We screen 9 crystals of four elements for a minimum direct gap of 1.13 eV, allowing 0.07 eV, with sequential PBEsol+D3 calculations in GPAW 26.7.0. We relax all crystal structures with HSE06 before these calculations. The table below lists the mean atomic mass, which we know in advance for all candidates.

| candidate | mean atomic mass (u) |
|---|---|
| Ba2BiSbO6 (R-3) | 70.1 |
| MgZn3Cd2S6 (P31m) | 53.1 |
| Al4InSb4P (I-4) | 74.1 |
| InB4Sb4P (I-4) | 67.6 |
| Ba2GaIn3O8 (P3) | 58.3 |
| Al4GaAsP4 (Cm) | 37.6 |
| AlGa3Ag4S8 (C2) | 57.8 |
| AlGa3Ag4Te8 (C2) | 105.5 |
| Ba2Al3GaO8 (P3) | 39.5 |

The choice of candidates follows a trend seen in earlier results for crystals of four elements. In these, a higher mean atomic mass usually comes with a smaller minimum direct gap. Our first calculation, for Al4GaAsP4, gives 1.74 eV. To bring the value down, we move to AlGa3Ag4S8, which has a higher mean atomic mass (57.8 u). Its result is 1.16 eV. With this result inside the tolerance, the search identifies this crystal and concludes after two runs.